At which biaxial strain in the (001) plane does the mean nearest-neighbour distance of CoNiRu2Si8 (C2/m) reach 2.325 Å, within 0.001 Å? We answer this with PBE calculations in CP2K. Calculations are available only at -1, 0, +1 and +2 %.

The first run, at 0 %, gives 2.331 Å.

The current value is too high, and stretching a crystal usually moves its atoms apart. The search therefore moves to -1 %, with 2.324 Å.

The result lies within tolerance, so the search stops after two runs.

An exact 2.325 Å would follow at about -0.86 %, interpolated between runs.